### Tuning the density of TiMoN2 (P6_3/mmc) by pressure

At which pressure does the density of TiMoN2 (P6_3/mmc) come to 7.59 g/cm³, within 0.02 g/cm³? We answer this with calculations using PBEsol in VASP 6.6.1. Calculations were possible only at 0, 4, 8, 12 and 16 GPa.

Our first run is at 16 GPa, and it comes out at 7.74 g/cm³. The value so far is too high. Since pressure raises the density, the next setting should lie on the side that corrects this, so we try 12 GPa, which gives 7.66 g/cm³.

The straight line through the last two points meets the target at roughly 8.5 GPa. At 8 GPa, the closest available setting, the result is 7.58 g/cm³. With this result inside the tolerance, we can stop the search.